The aim is to find the pressure that brings the lattice parameter c of WO3 (P6/mmm) to 3.7765 Å, to within 0.0040 Å. Calculations use PBEsol in SIESTA. Any run has to use one of 0, 5, 10 and 20 GPa.

First, at 0 GPa: 3.8018 Å.

It is known that pressure usually shortens the lattice parameters. As the current value is too high, the search moves to 5 GPa and obtains 3.7773 Å. With 3.7773 Å at 5 GPa, the target of 3.7765 Å is met after two runs.